InAlN2 (Cm): setting the density by varying the biaxial strain in the (001) plane

For InAlN2 (Cm), the biaxial strain in the (001) plane is sought at which the density comes to 5.394 g/cm³ (within 0.007 g/cm³). Calculations with PBEsol in the unnamed plane-wave code were used for this. Only a fixed set of settings can be used for the runs, namely -0.8, 0, +0.8 and +1.6 %.

The initial run was done at 0 % and yields 5.495 g/cm³.

The value so far is too high. Since stretching a crystal usually lowers its density, the next run uses +1.6 %, which gives 5.397 g/cm³. This falls within the tolerance, so the search is complete after two runs.